Suppose we want the band gap of MoS2 (single layer) to be 1.79 eV, give or take 0.03 eV. What biaxial strain in its plane is needed? Calculations with PBE, using CP2K, will tell us. Runs are possible at -1.6, -0.8, 0, +0.8 and +1.6 %, and at no other settings in between or beyond these.

At -1.6 %, the first run comes out at 1.89 eV. Our first run sat at one end of the range of settings, and the value it gave was too high. The only way forward is towards the other end, so we try -0.8 % next and obtain 1.79 eV. That meets the target: at -0.8 % the value is 1.79 eV.